This section asks which of 9 films with (001) faces that contain oxygen reaches an electron affinity of 4.94 eV, to within 0.10 eV. Candidates are calculated one by one with optB88-vdW in CP2K 2026.2. Before these calculations, all structures were relaxed with PBEsol. The table below lists the band gap for each candidate. The values come from earlier calculations.

| candidate | crystal structure | film | band gap (eV) |
|---|---|---|---|
| NbGaO4(001) | C2/m | 6.3 Å | 3.746 |
| ScInO3(001) | C2/m | 13.1 Å | 2.756 |
| TaAlTeO3(001) | – | 10 Å, Te at the surface | 0.202 |
| TiGeO4(001) | P2_1/c | 4.9 Å | 2.442 |
| TaAlO4(001) | – | 10 Å, O at the surface | 3.080 |
| Al2Si2O7(001) | C2/c | 8.8 Å | 4.837 |
| TaAlSeO3(001) | – | 10 Å, Se at the surface | 1.233 |
| Bi2O3(001) | P-42_1c | 8.3 Å | 1.895 |
| Li2CO3(001) | C2/c | 8.4 Å | 5.160 |

Within films with (001) faces that contain oxygen, earlier results show a trend. Those whose band gap is larger mostly have an electron affinity that is smaller. This trend guides which candidate is taken next. The first candidate is NbGaO4(001). Its electron affinity comes out as 3.48 eV. Since the result is too low, Bi2O3(001) is chosen next for its smaller band gap of 1.895 eV. It yields 4.76 eV. A straight line through the last two points indicates a band gap of about 1.635 eV, and TaAlSeO3(001), whose band gap of 1.233 eV is the nearest among the rest, returns 4.98 eV. This crystal is therefore the one that was sought.